Locating a crystal of specified formation energy among crystals that contain silicon

Which of 10 crystals that contain silicon has a formation energy of −0.629 eV/atom, within 0.100 eV/atom? The formation energy is calculated for one candidate at a time with LDA in the unnamed plane-wave code. The volume per atom of each candidate is known from earlier calculations and is listed below.

| candidate | structure | volume per atom (Å³) |
|---|---|---|
| Co4PtRuSi6 | I-42m | 12.842 |
| HfSiC2 | P6_3mc | 12.680 |
| ZrSiGe4Sn2 | Pm | 25.940 |
| Co3Ni4Si4 | P3m1 | 10.727 |
| MoSiGe | I4mm | 13.792 |
| NiSiAs | half-Heusler | 14.481 |
| HfSiGe2O8 | C2/m | 9.454 |
| CoPd2RuSi8 | P2/m | 14.353 |
| Mo5Si3 | I4/mcm | 13.810 |
| ZrSiGe2O8 | Imm2 | 9.591 |

Earlier results for crystals that contain silicon show that those with a larger volume per atom mostly have a higher formation energy. This guides the choice of candidate.

HfSiC2 is taken first. Its formation energy is −0.044 eV/atom. The result exceeds the target. The next candidate is therefore HfSiGe2O8, whose volume per atom is smaller at 9.454 Å³, and it yields −2.663 eV/atom. With the result below the target, Co3Ni4Si4 follows, having a volume per atom of 10.727 Å³, which is larger. Its result is −0.526 eV/atom. A straight line through the last two results puts the target at a volume per atom of about 10.666 Å³. Of the candidates left, ZrSiGe2O8 comes nearest (9.591 Å³), and it gives −2.608 eV/atom. The volume per atom of the wanted crystal should lie between 9.591 Å³ and 10.727 Å³, on the evidence of the results so far and the rule behind the search. No untried candidate is to be found there, so the search stopped after four runs. The nearest result was −0.526 eV/atom, for Co3Ni4Si4.